The task is to find which of 10 crystals that contain copper has a minimum optical phonon frequency of 35 cm⁻¹, within 3 cm⁻¹. The minimum optical phonon frequency is calculated for one candidate at a time, with MACE-MPA-0 in MACE. Each candidate already has a calculated bulk modulus. The values are as follows.

| candidate | bulk modulus (GPa) |
|---|---|
| MgCu3O4 (P-43m) | 121.1 |
| TaAlCu (Imma) | 189.7 |
| Zn2CuO3 (I-4m2) | 119.8 |
| Ni2CuTeO6 (R3) | 167.3 |
| SrMgCuBi2 (P3m1) | 39.4 |
| AlInCu2O5 (P6_3/mmc) | 147.4 |
| AlCuIr (P3m1) | 169.8 |
| CuAuSn2 (Imm2) | 71.2 |
| CoNiCu (I4mm) | 171.5 |
| Zn4Cu (C2/m) | 80.3 |

Among crystals that contain copper, a higher bulk modulus mostly goes with a higher minimum optical phonon frequency. Earlier results show this. The choice of candidate follows from it. First candidate: Ni2CuTeO6. The calculation gives 114 cm⁻¹. Too high. The next pick is CuAuSn2, whose bulk modulus is lower, at 71.2 GPa. The result is 35 cm⁻¹. That is the crystal looked for. No further candidates are needed.